This workflow looks for the pressure that brings the volume per atom of Ge (diamond) to 22.6 Å³, with a tolerance of 0.1 Å³. The calculations use PBEsol in the unnamed code. Only the settings -2, -1, 0, 0.9, 2.1, 4.5, 9, 15, 22.5 and 30 GPa can be computed.

Starting at 0 GPa, the calculation returns 22.9 Å³. The next setting follows from the fact that pressure lowers the volume per atom. Since the value so far is too high, the run is made at 15 GPa, and the result is 19.6 Å³. The last two results define a straight line that reaches the target at about 1.36 GPa. Since the closest setting available is 0.9 GPa, the next run uses it and gives 22.6 Å³. This result is within the tolerance, so the search ends here.